Band gap as a selection criterion for crystals that contain tellurium

Candidates are drawn from 10 crystals that contain tellurium, and for each in turn the band gap is calculated with LDA+U in VASP 6.6.1. The aim is a value of 1.29 eV, within 0.07 eV. The geometries were taken from an earlier relaxation with r2SCAN.

Each candidate's mean atomic mass, known beforehand, is given in the table below.

| candidate | structure | mean atomic mass (u) |
|---|---|---|
| Ti3Ag2P6TeO24 | R3 | 29 |
| Ti3CuAgP6TeO24 | R3 | 28 |
| MgZnTeSe | Cc | 74 |
| Zn3Cd2Te4Se | R3m | 101 |
| MgZn3Te2Se2 | C2 | 79 |
| Mg3ZnTe2Se2 | C2 | 69 |
| Zn2TeSe | I-42d | 84 |
| Ti3Cu2P6TeO24 | R3 | 27 |
| Mg2TeSe | I-42d | 64 |
| Cu2SnTe3 | Imm2 | 105 |

Earlier results for crystals that contain tellurium show that those with a higher mean atomic mass mostly have a smaller band gap. This guides the choice of candidate. For Ti3Ag2P6TeO24, the first candidate, the band gap comes out at 2.37 eV. The result exceeds the target. The next candidate is therefore MgZnTeSe, whose mean atomic mass is higher at 74 u, and it yields 1.72 eV. Linear estimation from the last two results points to a mean atomic mass near 104 u. Cu2SnTe3, whose mean atomic mass is 105 u, is the closest left, and it gives 0.00 eV. A straight line through the last two results puts the target at a mean atomic mass of about 82 u. Of the candidates left, Zn2TeSe comes nearest (84 u), and it gives 1.30 eV. The result falls within the tolerance of the target, so this is the crystal being sought.